The question here is which biaxial strain in the (001) plane brings the strain normal to the plane of V3B2 (P4/mbm) to -1.05 %, within 0.10 %. We answer it with vdW-DF3-opt2 calculations in Quantum ESPRESSO 7.5. Runs are possible at -1.6, -0.8, +0.8 and +1.6 %, and at no other settings.

A first calculation at +0.8 % yields -0.50 %.

Physics gives a clear hint here, since a crystal that is stretched in a plane usually gets thinner across it. As the value so far is too high, the next step is +1.6 %, which yields -1.02 %. That is close enough, and the search ends.